# Picking a crystal by its electron affinity from among sheets that contain iodine

Among 13 sheets that contain iodine, I looked for an electron affinity of 3.738 eV to within 0.070 eV, calculating one candidate at a time with HSE06 in VASP 6.6.1. All structures were first relaxed with PBE+D3(BJ), and the calculations start from those.

Here is the band gap of each candidate, as found in earlier calculations.

| candidate | form | band gap (eV) |
|---|---|---|
| SrIF | 2 layers | 5.572 |
| CdPbI4 | 2 layers | 3.048 |
| BiI3 | single layer | 3.307 |
| AgI | 2 layers | 2.701 |
| MgI2 | single layer | 4.597 |
| PbI2 | 2 layers | 3.183 |
| LaIO | 2 layers | 4.669 |
| AlCuI4 | 3 layers | 1.476 |
| CdI2 | 2 layers | 3.310 |
| Cd2AsI | single layer | 1.073 |
| InAgI4 | single layer | 1.647 |
| Bi2PICl2 | 2 layers | 1.608 |
| SbI3 | single layer | 2.774 |

In earlier results for sheets that contain iodine, a larger band gap is mostly paired with a smaller electron affinity. I used that pattern to decide which candidate to try. I started with AlCuI4, which gives 4.165 eV. The result is above the target, so I picked SbI3, whose band gap is larger at 2.774 eV. It gives 3.781 eV. With this, the search is over: this crystal is the one I was after.